## Finding the biaxial strain in the (001) plane that gives Al2Cu (antifluorite) a chosen Fermi velocity

The question is this. At which biaxial strain in the (001) plane does the Fermi velocity of Al2Cu (antifluorite) reach 11.76 ×10⁵ m/s, within 0.02 ×10⁵ m/s? We answer it with calculations using r2SCAN in VASP. The available settings are limited to -3, -2, -1 and 0 %. Other settings cannot be computed.

We start at 0 %. The result is 11.87 ×10⁵ m/s. The first setting tried was the outermost one available. The value it produced was too high. Only one direction is left open. The next run uses −2 % and returns 11.61 ×10⁵ m/s. A straight line through the last two runs reaches the target at about −0.8 %. The nearest available setting is −1 %, which gives 11.76 ×10⁵ m/s. We are now within the tolerance, and the search is complete.